At what pressure does the lattice parameter b of WMoTe4 (Cm) reach 3.4671 Å, within 0.0020 Å? We answer this with LDA calculations in SIESTA 5.4.2. Only a fixed set of settings can be run: 0, 1, 2, 3 and 4 GPa.

First run: at 0 GPa, we get 3.5049 Å. The last value was too high. Since pressure usually shortens the lattice parameters, the right move is toward 1 GPa. The result there is 3.4917 Å. Using a straight line through the last two runs, we expect the target near 2.9 GPa. The closest setting is 3 GPa, and it gives 3.4668 Å. That falls within the tolerance. We are done after three runs.

All the runs above are gathered in the next table. The order is the order in which they were run.

```
pressure (GPa)	b (Å)
0	3.5049
1	3.4917
3	3.4668
```